Finding the biaxial strain in the (0001) plane that gives Si3Ge (P3m1) the wanted minimum direct gap

This section asks which biaxial strain in the (0001) plane gives Si3Ge (P3m1) a minimum direct gap of 1.466 eV, within 0.050 eV. Each run is an HSE06@PBE calculation in GPAW. The geometries were taken from an earlier relaxation carried out with PBE. Runs are only possible at the following settings: -3, -1.5, 0, +1.5 and +3 %.

The first run, at -3 %, gives 1.631 eV. Next came 0 %, which gave 1.209 eV. It was chosen because the first run, made at the outermost setting, had produced a value that was too high, leaving only the settings on one side.

From a linear estimate based on the last two runs, the target lies at about -1.8 %. Running at -1.5 %, the nearest available setting, yields 1.460 eV. This meets the tolerance, and the search ends here, having taken three runs in total.